At what pressure does Al2GaSb2As (Imm2) attain a band gap of 0.621 eV, to within 0.005 eV? Calculations with PBEsol+D3(BJ) in GPAW 26.7.0 are used to answer this. The geometries were taken from an earlier relaxation with PBEsol. Within this study, a crystal can be evaluated at 0, 1.5, 3, 4.5 and 6 GPa only.

Starting at 0 GPa, one obtains 0.520 eV. The first run lay at the limit of the available settings, and its value is too low. Of the settings left, 3 GPa is taken next. The result is 0.581 eV.

A linear estimate from the two latest runs gives approximately 5.0 GPa. The nearest available setting is 4.5 GPa, where the result is 0.604 eV. Drawing a straight line through the two most recent points, one expects the target at roughly 5.6 GPa. The run at 6 GPa, the nearest available setting, gives 0.624 eV. This value satisfies the tolerance, and the search therefore ends.